# Finding the pressure that gives Ru (hcp) a wanted lattice parameter a

Question: what pressure gives Ru (hcp) a lattice parameter a of 2.694 Å, within 0.001 Å? Runs at several settings with PBE in VASP answer it. Only the following settings can be run: 0, 2.5, 5, 7.5 and 10 GPa.

A first calculation at 0 GPa gives 2.720 Å. So far the result is too high. From physics we know that pressure usually shortens the lattice parameters. Following that, the next run is at 2.5 GPa, which gives 2.712 Å.

From the last two results, a straight line meets the target at roughly 8.1 GPa. The run at 7.5 GPa, the closest available, gives 2.698 Å. The linear estimate from the last two runs is about 8.9 GPa. The nearest setting that can be used is 10 GPa. It gives 2.692 Å. Since 7.5 GPa and 10 GPa are adjacent settings and the target 2.694 Å lies between their results, the search cannot go further. Neither result is within the tolerance. The closer is 10 GPa, giving 2.692 Å. A linear estimate between the two places the target at roughly 9.2 GPa.

The runs made so far are gathered in the following table, in order.

```
pressure (GPa)  a (Å)
0               2.720
2.5             2.712
7.5             2.698
10              2.692
```